We looked for the pressure that brings the lattice parameter c of Cd3Te2S (Cm) to 8.84 Å, with a tolerance of 0.01 Å, using Stillinger-Weber in LAMMPS 22 Jul 2025. The calculations could be done at 0, 0.5, 1 and 2 GPa only.

At 0 GPa, the result is 8.87 Å.

Since pressure usually shortens the lattice parameters and our value was too high, it made sense to try 0.5 GPa next. That run gave 8.84 Å.

That lies within the tolerance of the target, so no more runs are needed.